## Adjusting the Poisson's ratio of Zn2TeS (P3m1) by biaxial strain in the (0001) plane

Using PBEsol in Quantum ESPRESSO 7.5, we look for the biaxial strain in the (0001) plane at which Zn2TeS (P3m1) reaches a Poisson's ratio of 0.3352, allowing a deviation of 0.0010. Runs exist for -3, -2, -1 and 0 % and for no other settings, so the question has to be answered on this grid.

At 0 %, the starting point, the result is 0.3078. Since the first run, made at the end of the range, gave a value that was too low, every setting that could raise it lies on the same side. We take −1 % next and find 0.3158. A straight line through the last two runs reaches the target at about −3.4 %. The nearest setting available is −3 %, which gives 0.3348. With this value inside the tolerance, the search is complete after three runs.